Calculations with PBEsol in VASP were made for one candidate after another, to find among 14 crystals that contain silicon one with a density of 2.53 g/cm³ within 0.30 g/cm³.

The known values of mean atomic mass for the candidates were:

```
candidate,mean atomic mass (u)
Si2N (I4/mmm),23.39
MgSi (P4/mmm),26.20
Ru3Si (Fm-3m),82.82
Mg3SiC (Pm-3m),22.60
LaSi2 (I4_1/amd),65.03
SrSi2 (P4_332),47.93
MgSiSb2 (I-42d),73.98
CoSi (CsCl type),43.51
V3Si (Pm-3n),45.23
Ta3Si (Fm-3m),142.73
SiGe (R-3m),50.36
ZrSi2 (Fddd),49.13
SiGe2Sn (P-4m2),73.01
TaSi2 (P6_222),79.04
```

The choice of candidates followed earlier results for crystals that contain silicon, in which a higher mean atomic mass mostly came with a higher density.

The first candidate, SiGe2Sn, gave a density of 4.93 g/cm³. A result that high called for a lower mean atomic mass. The next candidate, SiGe, with a mean atomic mass of 50.36 u, gave 3.92 g/cm³. Since the value was above the target, the search moved to a lower mean atomic mass with V3Si, at 45.23 u, which gave 5.97 g/cm³. With V3Si, the result went the wrong way despite the rule of thumb, which showed that the mean atomic mass alone did not settle the matter. The search was continued. Since the value was above the target, the search moved to a lower mean atomic mass with Si2N, at 23.39 u, which gave 3.01 g/cm³. This was too high, so a crystal with a lower mean atomic mass came next: Mg3SiC, with 22.60 u. It gave 2.31 g/cm³. With this result, the crystal that had been sought was found after five runs.